A search was made for the pressure at which the density of InFeCo2 (Heusler) equals 9.539 g/cm³ to within 0.020 g/cm³, using PBEsol as implemented in GPAW. Only the settings 0, 3, 6 and 9 GPa can be examined, as the runs are restricted to these values.

The value obtained at 0 GPa, the starting point, is 9.381 g/cm³. It is known that pressure raises the density. As the result so far was too low, the search continued with 6 GPa, yielding 9.664 g/cm³. A straight line through the last two results reaches the target at about 3.3 GPa. The nearest available setting is 3 GPa, which gives 9.527 g/cm³. This lies within the tolerance, and the search ended there.